### Finding a target elastic constant C12 among crystals of space group P3m1 that contain phosphorus

The task is to find which of 9 crystals of space group P3m1 that contain phosphorus has an elastic constant C12 of 40 GPa, within 3 GPa. We calculate the elastic constant C12 one candidate at a time with PET-OMAD-S in UPET 0.3.1. For each candidate, the formation energy is known from earlier calculations and appears in the following table.

```
candidate    formation energy (eV/atom)
Al3Sb2P                          −0.202
Ga6SbAs2P3                       −0.287
Ga5BP2N4                         −0.406
Al3In3PN5                        −0.536
Al2Ga4As3P3                      −0.383
AlIn5Sb4P2                       −0.086
AlB2PN2                          −0.670
In6Sb4AsP                        −0.083
AlGa2Sb2P                        −0.148
```

The choice draws on earlier results for crystals of space group P3m1 that contain phosphorus: where the formation energy is higher, the elastic constant C12 is mostly lower.

1. The search begins with Al2Ga4As3P3. Its elastic constant C12 comes out at 52 GPa.
2. To bring the value down, we pick a crystal with a higher formation energy, Ga6SbAs2P3 at −0.287 eV/atom. It gives 47 GPa.
3. The linear estimate from the last two results points to a formation energy near −0.153 eV/atom. We take AlGa2Sb2P (−0.148 eV/atom), the nearest of those left, and get 36 GPa.
4. Fitting a straight line to the last two points gives a formation energy of roughly −0.199 eV/atom. Of the remaining crystals, Al3Sb2P comes closest at −0.202 eV/atom. It yields 40 GPa.

The result lies within the tolerance, so this is the crystal we look for, found after four runs.